Identification among films with (11-20) faces that contain antimony of a crystal with a given electron affinity

This entry records the search for a crystal, among 11 films with (11-20) faces that contain antimony, with an electron affinity of 3.5 eV, within 0.1 eV. The electron affinity is calculated with HSEsol in VASP 6.6.1, one candidate at a time. All structures used here were previously relaxed with PBE. Previous calculations give the following values of the band gap for the candidates.

```
candidate             crystal structure                    film  band gap (eV)
GaInSb2(11-20)                      R3m                   9.1 Å           1.15
Ga2SbAs(11-20)                     P3m1                   8.4 Å           1.63
In2SbAs(11-20)                     P3m1                   9.1 Å           1.37
AlInSbP(11-20)                     P3m1                   6.5 Å           1.37
Ga4SbAsP2(11-20)                      –  8 Å, As at the surface           1.81
InSb(11-20)                    wurtzite                   4.7 Å           1.96
In3SbAsP(11-20)                    P3m1                   4.4 Å           2.03
Lu2Sc2BiSb2As(11-20)                  –  9 Å, As at the surface           0.55
Al4SbAs2P(11-20)                    R3m                  10.2 Å           1.07
Al2SbAs(11-20)                     P3m1                   8.4 Å           1.93
GaInSbAs(11-20)                     R3m                   8.8 Å           1.34
```

Earlier results for films with (11-20) faces that contain antimony show that those with a larger band gap mostly have a smaller electron affinity. This trend guides the choice of the next candidate. The initial calculation, for GaInSb2(11-20), returns 3.9 eV. Too high, so Ga4SbAsP2(11-20) is tried next, with a larger band gap of 1.81 eV. Its result is 3.8 eV. That is too high, so the next candidate has a larger band gap: In3SbAsP(11-20), at 2.03 eV. It gives 3.5 eV. The deviation from the target is within the tolerance, which identifies this crystal as the one sought.